# On the strain along a shortest lattice vector under uniaxial stress required for a chosen minimum direct gap in BiSbTeSe2 (single layer)

The aim is to find the strain along a shortest lattice vector under uniaxial stress that brings the minimum direct gap of BiSbTeSe2 (single layer) to 1.10 eV with a tolerance of 0.01 eV. Calculations are carried out at the PBEsol level in the unnamed code. The search is restricted to the discrete settings 0, +1, +2 and +4 %.

The search begins at 0 %, where the value is 1.20 eV.

With the extreme setting yielding an excessive value in the first run, the remaining candidates all lie on a single side. The subsequent calculation at +1 % returns 1.15 eV.

A linear estimate based on the last two runs places the target near +2.0 %. The closest setting available is +2 %, which yields 1.10 eV.

The target is reproduced within the tolerance, and the search terminates at this point.